Candidates: 9 crystals that contain yttrium. Target: an elastic constant C11 of 381 GPa, within 10 GPa. Method PBE, code unnamed, one candidate per run. The table lists the volume per atom of every candidate, taken from earlier calculations.

```json
[
  {"candidate": "KYS2", "structure": "R-3m", "volume per atom (Å³)": 26.175},
  {"candidate": "YScGe", "structure": "I4/mmm", "volume per atom (Å³)": 23.377},
  {"candidate": "YIn3", "structure": "Cu3Au type", "volume per atom (Å³)": 25.178},
  {"candidate": "YSc4N5", "structure": "I4/mmm", "volume per atom (Å³)": 12.213},
  {"candidate": "YTlO3", "structure": "R32", "volume per atom (Å³)": 15.040},
  {"candidate": "YSc3InN5", "structure": "R3m", "volume per atom (Å³)": 12.434},
  {"candidate": "Y2AlGaN4", "structure": "P3m1", "volume per atom (Å³)": 14.808},
  {"candidate": "YGaO3", "structure": "R32", "volume per atom (Å³)": 12.404},
  {"candidate": "YGaIn2O6", "structure": "R3", "volume per atom (Å³)": 12.701}
]
```

The choice follows a trend seen in earlier results for crystals that contain yttrium: where the volume per atom is larger, the elastic constant C11 is mostly lower.

For YSc3InN5, the first candidate, the elastic constant C11 comes out as 359 GPa. The result falls short of the target. Next is a crystal with a smaller volume per atom, YSc4N5 (12.213 Å³), which gives 378 GPa. This is the crystal that was looked for, after two runs.